Task: find the pressure at which the band gap of K2ScTlBr6 (Fm-3m) reaches 1.668 eV, within 0.050 eV. Calculations use PBEsol in VASP. Results can be obtained only for 0, 2, 4 and 8 GPa.

Run 1 at 0 GPa gives 2.700 eV. The first run used a setting at the end of the range. Its result was too high. Only settings on one side remain. The next run uses 4 GPa. It gives 2.075 eV. A straight line through the last two runs reaches the target at about 6.6 GPa. The nearest available setting is 8 GPa. It gives 1.657 eV. This falls within the tolerance, and the search is done.